### Finding the biaxial strain in the (001) plane that gives Ba2TiSnO6 (P4/mmm) a chosen mean nearest-neighbour distance

We want the biaxial strain in the (001) plane that brings the mean nearest-neighbour distance of Ba2TiSnO6 (P4/mmm) to 2.224 Å, to within 0.001 Å. Calculations with PBE in VASP are used to find it. Only the settings 0, +1.5, +3 and +4.5 % can be used for runs.

The search begins with a run at +1.5 %, which gives 2.208 Å. So far the result is too low, and stretching a crystal usually moves its atoms apart. The search therefore moves to +3 %, on the side that corrects this, and obtains 2.216 Å.

Drawing a straight line through the last two results, we expect the target near +4.5 %. We run the closest available setting, +4.5 %, and get 2.224 Å. With that, the target is reached within the tolerance and the workflow stops.